Sought: the thickness of a film with (110) faces at which Si2N2O (Cmc2_1) has a minimum direct gap of 3.740 eV, within 0.020 eV. Calculated with PBE in VASP 6.6.1. Calculations can be run at 4.7, 9.4, 14.2 and 18.9 Å only.

At 14.2 Å the result is 3.825 eV.

The result lies above the target, and a single run gives no direction. The run at 9.4 Å gives 3.746 eV.

That is close enough to the target, so the search stops here.